The question is which pressure gives BeO (wurtzite) a linear thermal expansion coefficient at 300 K of 2.8 ×10⁻⁶/K, to within 0.1 ×10⁻⁶/K. I answered it with PET-OMAD-S calculations in UPET. Runs are only available at 0, 3, 6 and 12 GPa.

At 0 GPa the result is 5.0 ×10⁻⁶/K. The value from the first run, at the edge of the available settings, is too high. That leaves one direction only, and 6 GPa gives 4.1 ×10⁻⁶/K. A linear estimate from the last two runs points to about 14.7 GPa, so I ran the nearest setting, 12 GPa: 2.8 ×10⁻⁶/K. Close enough to 2.8 ×10⁻⁶/K, so that ends the search after three runs.